We search 13 crystals that contain titanium for one whose maximum zone-centre phonon frequency without LO shift equals 449.89 cm⁻¹ within 10.00 cm⁻¹. Each candidate in turn gets a calculation with PET-MAD-S 1.6 in UPET.

The following table collects the bulk modulus of the candidates, as earlier calculations give it.

```
candidate	structure	bulk modulus (GPa)
TiSi5N8	I-4	238
TiWSn4	Fdd2	90
TiAl6Mo	Cmmm	112
TiTaNb2C4	P2/m	236
HfTiSi2Ge2	F222	117
Ti4CN3	C2/m	255
Hf4TiC2N3	R3m	224
Ti2N2O	I4/mmm	162
HfTi2NbN4	P4mm	234
Ti3NbN4	P4/mmm	264
Zr2Ti2CN3	R-3m	249
HfTi2VSi8	C222	136
Hf3Ti5Si8	Pm	140
```

Among crystals that contain titanium, a higher bulk modulus mostly goes with a higher maximum zone-centre phonon frequency without LO shift, as earlier results show. The search uses this to choose its candidates.

1. For HfTiSi2Ge2, the first candidate, the calculated maximum zone-centre phonon frequency without LO shift is 356.52 cm⁻¹.
2. Too low, so we pick a crystal with a higher bulk modulus, namely Ti2N2O at 162 GPa. It yields 711.91 cm⁻¹.
3. Joining the last two results by a straight line, we expect the target at a bulk modulus of about 129 GPa. HfTi2VSi8, at 136 GPa, lies nearest and gives 421.85 cm⁻¹.
4. A linear estimate from the last two results points to a bulk modulus near 139 GPa. The closest remaining candidate is Hf3Ti5Si8 (140 GPa), which yields 438.56 cm⁻¹.

The results collected so far and the rule behind the search point to a bulk modulus between 140 GPa and 162 GPa. The untried candidates do not reach into this window, so the search closes without a find. Of the crystals computed, Hf3Ti5Si8 comes closest, with 438.56 cm⁻¹.